The density of InCuO2 (P3m1) should come to 6.12 g/cm³ (tolerance 0.01 g/cm³). The strain along [0001] under uniaxial stress is varied, and each setting is calculated with PBE+D3(BJ) in CP2K 2026.2. We can set up runs at 0, +1, +2 and +3 % and at no other setting.

The first setting tried is +3 %, which gives 6.08 g/cm³.

So far the value is too low. Known from physics: stretching a crystal usually lowers its density. Next run uses +2 % and gives 6.12 g/cm³. This meets the target of 6.12 g/cm³. Search ends.